Using the unnamed code and r2SCAN+D4, the volume per atom of 8 crystals of space group R-3m is calculated candidate by candidate until one reaches 25.19 Å³ within 0.50 Å³.

For every candidate, the mean atomic mass is known in advance:

| candidate | mean atomic mass (u) |
|---|---|
| Mg2GaIn3O8 | 42 |
| AgBiSe2 | 119 |
| CsTe2O6 | 54 |
| Ag2Bi2SeS3 | 101 |
| NaInS2 | 50 |
| CdCl2 | 61 |
| Bi2S3 | 103 |
| GaCuO2 | 41 |

Among crystals of space group R-3m, earlier results show that the volume per atom is mostly larger where the mean atomic mass is higher. This rule guides the search.

1. A first calculation on NaInS2 returns 20.71 Å³.
2. As the value falls short of the target, the next candidate should have a higher mean atomic mass. This is CdCl2, at 61 u, which gives 25.09 Å³.

This is the crystal we were looking for, so the search ends.